**Matching a target mean nearest-neighbour distance within crystals of three elements**

Task: among 12 crystals of three elements, find one with a mean nearest-neighbour distance of 1.8348 Å, within 0.0300 Å. I compute one candidate at a time, using PBEsol in VASP.

The mean atomic mass is known in advance for all candidates:

```
candidate  structure  mean atomic mass (u)
RbTlBr4       P2_1/c                 101.6
Na2PdH2       I4/mmm                  30.9
HfInRh2      Heusler                 124.8
ScGaN2          C2/m                  35.7
TiGaNi2      Heusler                  58.7
Ta3AlC4         C2/m                  77.2
TiTaO4        Cmc2_1                  48.8
GaIn3S4           Pm                  67.8
SrSnP         P4/nmm                  79.1
ZrHfN2          Pmmn                  74.4
MnNF          Pmn2_1                  29.3
NaBr2Cl       P4/mmm                  54.6
```

My choice follows earlier results for crystals of three elements, in which the mean nearest-neighbour distance is mostly larger where the mean atomic mass is higher.

The first calculation, for GaIn3S4, gives 2.4551 Å. The result is above the target, so the next pick has a lower mean atomic mass. That is MnNF, with 29.3 u, and it gives 1.8437 Å. This crystal fits, which ends the search.